# Worked example: choosing among crystals of space group Pmm2 by maximum zone-centre phonon frequency without LO shift

Consider 13 crystals of space group Pmm2. Using MACE-MPA-0 in MACE 0.3.16, we calculate the maximum zone-centre phonon frequency without LO shift candidate by candidate until one reaches 489 cm⁻¹ within 20 cm⁻¹. The mean nearest-neighbour distance of every candidate is already known from earlier calculations, and the values are collected in the following table.

| candidate | mean nearest-neighbour distance (Å) |
|---|---|
| Fe2Ni2PdPt3 | 2.64 |
| TiSnPbC | 2.36 |
| TaCd2SbAs4 | 2.60 |
| Mg3CdTe3Se | 2.72 |
| In4SbAs2P | 2.65 |
| Al4As3P | 2.43 |
| ZrHf2MoN4 | 2.22 |
| SrCaSn2O6 | 2.16 |
| NiCu4PdSn2 | 2.65 |
| ZnCdSnO3 | 2.05 |
| NaAgGeO3 | 1.93 |
| Ca2ZrSnO6 | 2.10 |
| ZnPbSeS | 2.55 |

For crystals of space group Pmm2, earlier results indicate that mean nearest-neighbour distance and maximum zone-centre phonon frequency without LO shift mostly run against each other. A larger mean nearest-neighbour distance tends to mean a smaller value of maximum zone-centre phonon frequency without LO shift, and we let this steer the search. First we calculate ZnPbSeS and obtain a maximum zone-centre phonon frequency without LO shift of 222 cm⁻¹. The value lies below the target, so the next candidate should have a smaller mean nearest-neighbour distance. We take ZrHf2MoN4, with 2.22 Å, and obtain 479 cm⁻¹. We have therefore found the crystal we were looking for, after two runs in total.